## Progress report: searching crystals of space group Imm2 that contain arsenic for a given band gap

The task is to find, among 8 crystals of space group Imm2 that contain arsenic, a crystal whose band gap is 0.27 eV to within 0.05 eV. Each candidate is calculated separately using CP2K 2026.2 with optB88-vdW.

Here are the known values of the mean nearest-neighbour distance for the candidates, taken from earlier calculations.

```
candidate    mean nearest-neighbour distance (Å)
Al5As4P                                     2.44
AlGa4Sb3As2                                 2.57
Nb2AsP                                      2.58
Ga5As4P                                     2.46
AlGa4As5                                    2.49
In5As4P                                     2.65
TiWAs2                                      2.58
Al2GaAs3                                    2.48
```

Among crystals of space group Imm2 that contain arsenic, earlier results show that a larger mean nearest-neighbour distance mostly goes with a smaller band gap. I let this guide which candidate to try.

Starting with Al2GaAs3, I get 1.17 eV for the band gap. Since the result is too high, I moved to Nb2AsP, whose mean nearest-neighbour distance is larger at 2.58 Å. The result is 0.00 eV. A straight line through the last two results puts the target at a mean nearest-neighbour distance of about 2.56 Å. Of the remaining candidates, AlGa4Sb3As2 comes nearest (2.57 Å), and it gives 0.00 eV. The value is below the target. I therefore chose AlGa4As5, with its smaller mean nearest-neighbour distance of 2.49 Å, and got 0.26 eV. This is the crystal I was looking for, so the search ends after four runs.